Which biaxial strain in the (100) plane brings the mean nearest-neighbour distance of Cd4Te3Se (Cm) to 2.734 Å, within 0.002 Å? Calculations with Stillinger-Weber, carried out in LAMMPS, settle this. Runs are possible at -2.4, -1.2, 0, +1.2 and +2.4 % and at no other setting.

A first calculation at 0 % gives 2.715 Å.

The current value is too low. Since stretching a crystal usually moves its atoms apart, the setting should move accordingly. The next run uses +1.2 %. Its value is 2.725 Å.

By a linear estimate, the target lies at about +2.3 %. The closest setting we can use is +2.4 %, which gives 2.735 Å.

With this result the target is met within the tolerance. In total the search took three runs.